I want to know at what pressure the effective hole mass of MoTeSe (P6_3mc) comes to 0.913 mₑ, within 0.010 mₑ, and I determine this from MS2 calculations run in VASP. Before these calculations, all structures had been relaxed with rev-vdW-DF2. The settings open to me are 0, 2, 4 and 8 GPa. Nothing in between can be run.

A first calculation at 4 GPa yields 0.985 mₑ. This is above the target, but one run alone does not show the trend. The second run, at 8 GPa, gives 0.919 mₑ. That meets the target within tolerance. I ended the search after two runs.